## Finding the share of P replaced by Sb that sets the lattice parameter a of NaMgP (P6_3mc)

Which share of P replaced by Sb brings the lattice parameter a of NaMgP (P6_3mc) to 4.305 Å? We accept results within 0.020 Å. Each run is done with the unnamed plane-wave code at the r2SCAN level. Runs can be done at 0, 25, 50, 75 and 100 % and nowhere else. Any answer has to come from one of these settings.

We start at 50 %. The result is 4.517 Å. This is too high. One run does not show which way to go, so we try 25 % next. It gives 4.407 Å. Drawing a straight line through the last two results gives about 2 %. The next run is at 0 %, the nearest option. The result is 4.292 Å. That is within the tolerance of the target. The search ends here.